## Finding the strain along [110] under uniaxial stress that gives ScInN2 (P4/mmm) a chosen volume per atom

For ScInN2 (P4/mmm), I searched for the strain along [110] under uniaxial stress that gives a volume per atom of 12.329 Å³ within 0.005 Å³, using calculations with LAK in VASP. I could only run the calculations at -1, -0.5, 0, +0.5 and +1 %.

I began with a run at 0 %, which gave 12.381 Å³. The value so far was too high. Since stretching a crystal usually gives it more volume, I moved to −0.5 %, which gave 12.352 Å³.

The straight line through the two most recent points meets the target at about −0.90 %, so I chose −1 % as the nearest possible setting. This gave 12.327 Å³. Because this result is within the tolerance of the target, I did not need any further runs.